Finding a given surface energy among films with (11-20) faces

Among 12 films with (11-20) faces, the aim is one with a surface energy of 0.64 J/m², within 0.04 J/m². Candidates are calculated one after another with PBEsol in Quantum ESPRESSO.

For each candidate, the mean nearest-neighbour distance is known from previous calculations:

```
candidate        crystal structure    film  mean nearest-neighbour distance (Å)
PdS(11-20)               NiAs type  10.8 Å                               2.4358
ZnGeO3(11-20)                  R3c   7.5 Å                               1.8403
Pb2SeS(11-20)                 P3m1   6.3 Å                               2.6797
Al2B3As5(11-20)                R3m   5.4 Å                               2.0757
SrHfB2C2(11-20)              P-3m1   7.4 Å                               1.9631
AlAs(11-20)               wurtzite   4.0 Å                               2.4022
VGe2Sb(11-20)                  R3m   3.6 Å                               2.4093
ZnCdTe2(11-20)                P3m1   6.6 Å                               2.6401
MgScGaO4(11-20)                R3m   6.6 Å                               1.9239
ZrB2(11-20)                 P6/mmm   7.9 Å                               2.0021
AlP(11-20)                wurtzite   7.7 Å                               2.3238
CsRbSnF6(11-20)               P3m1   6.2 Å                               2.1575
```

Earlier results for films with (11-20) faces show that those with a larger mean nearest-neighbour distance mostly have a lower surface energy. I used this to choose the candidates.

First candidate: Pb2SeS(11-20), giving 0.50 J/m². Too low. I moved to a smaller mean nearest-neighbour distance with ZnCdTe2(11-20) (2.6401 Å), which gives 0.26 J/m². Against the rule of thumb, ZnCdTe2(11-20) moved the value away from the target. The mean nearest-neighbour distance evidently does not decide alone. I continued from there. Since the value is too low, the next choice is VGe2Sb(11-20), whose mean nearest-neighbour distance is smaller at 2.4093 Å. The result is 0.84 J/m². The last two results give a linear estimate of about 2.4889 Å for the mean nearest-neighbour distance. Among the remaining candidates, PdS(11-20) is nearest at 2.4358 Å. It gives 0.61 J/m². This is the crystal in question. The search is finished after four runs.